PET-OMat-S calculations in UPET are used to find the pressure at which the density of V2O5 (I4/mmm) equals 2.80 g/cm³ to within 0.01 g/cm³. Runs are available at 0, 2.5, 5 and 10 GPa and at no other settings.

The search opens with a run at 0 GPa, which gives 2.69 g/cm³.

The value obtained so far is too low. Since pressure raises the density, the next run uses 2.5 GPa, which gives 2.75 g/cm³.

From the last two results, a linear estimate places the target at roughly 4.6 GPa. The run at 5 GPa, the nearest available setting, yields 2.80 g/cm³.

That is within the tolerance, and the search stops here, after three runs in total.

All runs discussed so far are collected in the following table, in the order they were carried out.

```
pressure (GPa)	density (g/cm³)
0	2.69
2.5	2.75
5	2.80
```